Using VASP with rev-vdW-DF2, we determine the strain along [1-100] under uniaxial stress at which the volume per atom of ScGe2SbTe5 (P3m1) comes to 29.27 Å³, allowing a tolerance of 0.02 Å³. Runs are limited to -0.8, 0, +0.8 and +1.6 %, and no intermediate settings are available.

We begin at 0 %, which gives 29.17 Å³. Physically, stretching a crystal usually gives it more volume. As the value so far is too low, the next run was made with +0.8 %, which yields 29.26 Å³. The target value is thus reached within the tolerance, and the search ends at this point.